Which strain along [001] under uniaxial stress brings the mean nearest-neighbour distance of Li2O (antifluorite) to 2.020 Å, give or take 0.001 Å? The answer comes from BEEF-vdW calculations in VASP. Results are available for 0, +1.5, +3 and +4.5 %, and nowhere in between.

The search opens with a run at 0 %, which gives 2.004 Å.

It is known that stretching a crystal usually moves its atoms apart. With the current value too low, the next setting is +3 %, and it gives 2.020 Å.

This is within the tolerance, so the search ends here.